## Search over biaxial strain in the (001) plane for a chosen volume per atom of HfTi3O8 (P2/m)

This search looks for the biaxial strain in the (001) plane that brings the volume per atom of HfTi3O8 (P2/m) to 11.058 Å³, to within 0.007 Å³, using PBE calculations in CP2K. Only the settings -1.5, -1, -0.5 and 0 % are supported for runs.

Starting at 0 %, the run returns 11.146 Å³. The current value is too high. Since stretching a crystal usually gives it more volume, the next run uses -0.5 %, which gives 11.104 Å³. A straight line through the last two runs reaches the target at about -1.05 %. The nearest available setting is -1 %, which gives 11.061 Å³. The target of 11.058 Å³ is met within the tolerance after three runs.